Tuning the in-plane stress of Ga3In4As5P2 (R3m) by biaxial strain in the (0001) plane

At which biaxial strain in the (0001) plane does the in-plane stress of Ga3In4As5P2 (R3m) reach 1.4 GPa, within 0.3 GPa? I answer this question with calculations using PBE in VASP. The available data are limited to the settings -2.4, -1.2, +1.2 and +2.4 %.

The first run, at -2.4 %, gives -3.1 GPa.

The value so far is too low. Since more stretching needs more tensile stress, I move to +1.2 %, which gives 1.3 GPa.

This lies within the tolerance of the target, so I end the search here, after two runs.